### Which of the crystals of four elements has the wanted volume per atom?

Which of 12 crystals of four elements has a volume per atom of 24.980 Å³, within 0.700 Å³? We calculate the volume per atom with rSCAN in VASP 6.6.1, one candidate at a time.

We already have the mean atomic mass for each crystal, as follows.

| candidate | mean atomic mass (u) |
|---|---|
| Cu2HgSnSe4 (I-42m) | 95.3 |
| ScAlGa2N4 (Pm) | 33.4 |
| Al3InSbP3 (Pmm2) | 51.3 |
| Sr2FeNiO6 (P4/mmm) | 38.6 |
| Ba2ScNbO6 (P4/mmm) | 50.9 |
| Sc3Al2BN6 (P3m1) | 23.6 |
| HgSnTeSe (Pmm2) | 131.5 |
| Li2AlGaO4 (Pmn2_1) | 21.8 |
| KSr2AsI2 (P-6m2) | 90.5 |
| NaLi2LaSb2 (P-3m1) | 69.9 |
| ZnCdSeS (P3m1) | 72.2 |
| TiNiWMo (F-43m) | 96.6 |

Among crystals of four elements, a higher mean atomic mass has mostly gone with a larger volume per atom in earlier results. This guides which candidate to try next. The search begins with ScAlGa2N4, for which the volume per atom is 11.852 Å³. The result lies below the target, so we pick KSr2AsI2, whose mean atomic mass of 90.5 u is higher. Its result is 38.448 Å³. We next take NaLi2LaSb2, whose mean atomic mass of 69.9 u is closest to the linear estimate of 61.6 u from the last two results. It gives 24.669 Å³. The result is within the tolerance, so this is the crystal we were looking for.